# Finding the biaxial strain in the (001) plane that gives GeC (zinc blende) a chosen band gap

The task is to find the biaxial strain in the (001) plane at which the band gap of GeC (zinc blende) reaches 2.21 eV, within 0.03 eV. We answer this with GLLB-SC calculations in GPAW 26.7.0. We did not relax the structures with the same method: that step was done with PBEsol. In this workflow the setting can take the values 0, +1, +2 and +3 % and nothing in between.

At +1 %, the first calculation gives 2.42 eV.

The result lies above the target. A second run at +3 % is needed to find the direction, and it gives 2.00 eV.

A straight line through the last two runs reaches the target at about +2.0 %. The nearest setting available is +2 %, which gives 2.21 eV.

With that, the target is reached within the tolerance and the workflow stops.